At which share of S replaced by O does the Poisson's ratio of Zn2AlAgS4 (I-42m) reach 0.379? A deviation of 0.002 is allowed. The runs use PBEsol in the unnamed plane-wave code. The settings at which a calculation may be performed are restricted to 0, 25, 50, 75 and 100 %.

The first run is at 100 %. It gives 0.404. An end setting was tried first, and the value was too high. The remaining settings all lie on one side of it. Next comes 75 %, which gives 0.384. The last change helped but fell short. Continue in the same direction to 25 %. There the value is 0.351. The results at 25 % and 75 % bracket the target. A run at 50 % lies in between. It gives 0.378. This is within the tolerance. The search ends here.